Goal: a density of 3.117 g/cm³, within 0.500 g/cm³, among 12 crystals of three elements. Method: LAK in VASP, applied to one candidate after another. The table gives the known mean atomic mass of each candidate:

```
candidate         structure  mean atomic mass (u)
TaWN                   P3m1                 126.3
TaW2Mo                F-43m                 161.1
TiSiGe                 F222                  49.5
BeSO4                   I-4                  17.5
NaTaO3                  R3c                  50.4
RbCaF3     cubic perovskite                  36.5
In5Sb3N2              I-4m2                  96.7
KHgCl3     cubic perovskite                  69.2
LuSiO                  R-3m                  73.0
Ta2VN3                  P-6                  75.8
ZnAuAs         half-Heusler                 112.4
AlBiO3                  R3c                  56.8
```

We know something from earlier results. In crystals of three elements, the density is mostly higher when the mean atomic mass is higher. The search uses this.

The first candidate is LuSiO. Its density comes out as 7.301 g/cm³. We are above the target. We pick a crystal with a lower mean atomic mass. That is RbCaF3, with 36.5 u, and it gives 3.426 g/cm³. The target was 3.117 g/cm³. This crystal meets it, so the search stops here.